**Finding the pressure that gives AgCl (rock salt) a set minimum direct gap**

At which pressure does the minimum direct gap of AgCl (rock salt) come to 3.147 eV, within 0.010 eV? We find out with PBEsol in ABINIT 10.8.3. We can run the calculation only at 0, 1, 2 and 4 GPa.

Run one uses 0 GPa and yields 3.033 eV. With the first run placed at the extreme end of the range and its result too low, the search could only move in one direction. 1 GPa was therefore tried next, giving 3.094 eV. The linear estimate from the last two runs is about 1.9 GPa. The nearest setting we can use is 2 GPa. The result is 3.154 eV. We are within the tolerance now, and the search stops after three runs.

Each run from the steps above has one row in the table. The rows follow the order of the runs.

| pressure (GPa) | minimum direct gap (eV) |
|---|---|
| 0 | 3.033 |
| 1 | 3.094 |
| 2 | 3.154 |